The task is to find the pressure that brings the minimum direct gap of LaAlO3 (R-3c) to 3.84 eV, within 0.01 eV. Calculations with PBEsol in VASP answer it. We restrict the search to 0, 3, 6, 9 and 12 GPa, since the setup allows runs at these settings only.

At 0 GPa, the first calculation yields 3.98 eV. At the outermost setting the first run gives a value that is too high. The remaining candidates all lie on one side, and the next run, with 3 GPa, gives 3.94 eV. The direction is right and the step too small. We go on to 6 GPa and get 3.91 eV. Drawing a straight line through the last two results, we expect the target at about 13.0 GPa. The closest setting we can use is 12 GPa, which gives 3.84 eV. That meets the tolerance, and the search for 3.84 eV ends here.